At which pressure does the density of GaNi2Cu2Ag3 (Pmmm) come to 9.80 g/cm³, within 0.04 g/cm³? We determine this with PET-MAD-S 1.6 in UPET. Calculations are possible at 0, 3, 6, 9 and 12 GPa and at no intermediate or further settings.

We start at 0 GPa and obtain 9.68 g/cm³. So far the result is too low, and pressure raises the density. The search therefore continues with 6 GPa and obtains 10.10 g/cm³. Drawing a straight line through the last two results, we expect the target at about 1.7 GPa. The nearest setting, 3 GPa, yields 9.90 g/cm³. The search ends without a match. Between 0 GPa and 3 GPa the results pass 9.80 g/cm³, but neither is close enough. The best of them is 3 GPa, which gives 9.90 g/cm³. Interpolating linearly between the two results gives roughly 1.6 GPa for the target.

The following table summarises all of these runs in the sequence in which they are carried out.

\begin{tabular}{lr}
\hline
pressure (GPa) & density (g/cm³) \\
\hline
0 & 9.68 \\
6 & 10.10 \\
3 & 9.90 \\
\hline
\end{tabular}